At which biaxial strain in the (001) plane does the density of LaInCu2O4 (C2/m) reach 5.55 g/cm³, within 0.01 g/cm³? Calculations with PBE in the unnamed plane-wave code answer this. Each candidate setting must come from this list: -2, -1, 0, +1 and +2 %.

At 0 %, the calculation returns 5.64 g/cm³.

The value so far is too high. Since stretching a crystal usually lowers its density, the next run moves to +2 %, which gives 5.55 g/cm³.

That is within the tolerance, so the search stops here.